For SiGe (zinc blende), the thickness of a hydrogen-capped film with (110) faces giving an ionisation energy of 4.591 eV within 0.030 eV is located with LDA calculations in GPAW. The calculations were based on structures previously relaxed with PBE. Only 4, 5.9, 7.9 and 9.9 Å are supported as settings for new runs.

A first run is made at 4 Å, giving 5.056 eV.

With the end of the range already tried and found too high, the remaining settings all lay on one side. Of these, 5.9 Å was chosen next. It gave 4.753 eV.

The direction was right, but the change was too small. At 9.9 Å, further on, 4.538 eV is obtained.

Between 5.9 Å and 9.9 Å the target is crossed. At 7.9 Å, which lies in between, 4.611 eV is obtained.

With this, 4.591 eV is matched within the tolerance after four runs, and the search is closed.